For BaHfGe2Cl (Cc), runs with r2SCAN in VASP search for the strain along [100] under uniaxial stress that brings the volume per atom to 26.89 Å³, within 0.04 Å³. Sampling is restricted to -2.4, -1.2, 0, +1.2 and +2.4 %, with nothing in between.

Starting at 0 % yields 26.53 Å³.

The value so far is too low. Since stretching a crystal usually gives it more volume, the next run moves to +2.4 %, which gives 26.89 Å³. This falls within the tolerance, so the search for 26.89 Å³ ends with two runs.